We look for a crystal among 12 mercury-doped crystals that contain oxygen with a change in volume per atom of 2.42 %, to within 0.20 %. Each run covers one candidate, with PBEsol in Quantum ESPRESSO.

For each candidate, the distance to the site's neighbours from earlier calculations is listed below.

```
candidate  crystal structure                      defect  mean distance to neighbours (Å)
InGaZnO4                 R3m  Hg-doped, cell of 28 atoms                            2.141
CaAgPO4                 Cmcm  Hg-doped, cell of 28 atoms                            2.561
GaInCu2O4              P-3m1  Hg-doped, cell of 32 atoms                            2.277
Li2TaNbO6                 R3  Hg-doped, cell of 40 atoms                            2.443
CdO                rock salt  Hg-doped, cell of 32 atoms                            2.405
LaAlO3                I4/mcm  Hg-doped, cell of 40 atoms                            2.162
Na3AgO                 Pm-3m  Hg-doped, cell of 35 atoms                            3.337
Li2O            antifluorite  Hg-doped, cell of 48 atoms                            2.354
NaLaO2                  R-3m  Hg-doped, cell of 28 atoms                            2.757
InFe3O6                   R3  Hg-doped, cell of 40 atoms                            2.403
Al3GaO6                   R3  Hg-doped, cell of 40 atoms                            2.226
SrLaAlO4                I4mm  Hg-doped, cell of 35 atoms                            2.182
```

Earlier results show that for mercury-doped crystals that contain oxygen the distance to the site's neighbours and the change in volume per atom mostly move in opposite directions: a larger distance to the site's neighbours, a smaller change in volume per atom. The choice follows this rule.

The first calculation, for Hg-doped SrLaAlO4, gives 4.75 %.

This is too high, so next is a crystal with a larger distance to the site's neighbours: Hg-doped CaAgPO4, with 2.561 Å. It gives 1.88 %.

A straight line through the last two results meets the target at a distance to the site's neighbours of about 2.490 Å, so we calculate Hg-doped Li2TaNbO6, the nearest remaining at 2.443 Å, and get 3.55 %.

The search has ended without a match. The results so far and the search rule put the wanted distance to the site's neighbours between 2.443 Å and 2.561 Å, but no untried candidate falls in that range. The closest result came from Hg-doped CaAgPO4, with 1.88 %.